We seek, among 8 crystals of three elements, a crystal whose effective electron mass is 1.5 mₑ to within 0.1 mₑ. Each candidate is calculated in turn using RPBE in SIESTA. The crystal structures were relaxed beforehand with PBEsol. The band gap of each candidate is known from earlier calculations and is listed below.

```
candidate  structure  band gap (eV)
Si2Ge3Sn       I-4m2            0.4
ScAlO3           R3c            4.8
GaCuO2      P6_3/mmc            1.1
LaLuO3        P2_1/m            4.1
ZnSnO3           R32            1.4
SrTiO3      P6_3/mmc            1.9
In2AsP            Pm            0.4
Sc5InN6         C2/m            0.4
```

Among crystals of three elements, a larger band gap mostly goes with a larger effective electron mass, according to earlier results. The search uses this rule.

Start with Sc5InN6. The result is 0.3 mₑ.

This is too low, so a crystal with a larger band gap is tried next: SrTiO3, whose band gap is 1.9 eV. It gives 0.6 mₑ.

The result is below target, so a larger band gap is called for. LaLuO3 has 4.1 eV and comes out at 1.5 mₑ.

The result for LaLuO3, 1.5 mₑ, satisfies the condition. The search ends after three runs.